# Finding the pressure that gives MgZn2O3 (P3m1) a chosen lattice parameter a

At what pressure does the lattice parameter a of MgZn2O3 (P3m1) reach 3.243 Å, to within 0.002 Å? We answer this with calculations using PBE in SIESTA. The choice is restricted to 0, 2, 4 and 6 GPa, since these are the only settings at which a run can be made.

The search opens with a run at 0 GPa, which gives 3.276 Å. So far the value is too high. Physics gives a clear hint here: pressure usually shortens the lattice parameters. Following that hint, we move to 4 GPa and obtain 3.243 Å. This meets the tolerance, and no further runs are needed.